On the choice of strain along [001] under uniaxial stress that gives Ba3HfTi2O9 (Amm2) a desired volume per atom

For Ba3HfTi2O9 (Amm2), the aim is to find the strain along [001] under uniaxial stress at which the volume per atom comes to 13.708 Å³ within 0.020 Å³. Calculations with PBE, carried out in VASP, settle the matter. Only the settings -1, 0, +1 and +2 % are open to calculation, which means that the value in question has to be located within this fixed set.

At −1 %, the starting point, the result is 13.602 Å³. It is known that stretching a crystal usually gives it more volume. With the current value too low, this fixes the side on which the search must continue, and the run with +1 % returned 13.804 Å³.

Taking the last two results as lying on a straight line gives an estimate of about 0.0 % for the target. The closest setting available is 0 %, where the calculation gives 13.700 Å³. With this value inside the tolerance, the search comes to an end.

All of these calculations are gathered in the table that follows, in the order in which they were performed.

| strain (%) | volume per atom (Å³) |
|---|---|
| −1 | 13.602 |
| 1 | 13.804 |
| 0 | 13.700 |